The aim is to find the biaxial strain in the (11-20) plane at which the density of TaN (NiAs type) equals 15.401 g/cm³, within a tolerance of 0.020 g/cm³. The calculations use r2SCAN in VASP. The set of settings at which calculations were possible is limited to -1.5, -1, -0.5 and 0 %.

The starting point is 0 %, for which the calculation returns 15.198 g/cm³.

The search has so far produced a value that is too low. As stretching a crystal usually lowers its density, the next run is made at -0.5 %, which returns 15.303 g/cm³.

The last two results, joined by a straight line, indicate a setting of about -0.97 %. The next run uses the closest available value, -1 %, and gives 15.406 g/cm³.

The result is therefore within the tolerance, and the search concludes.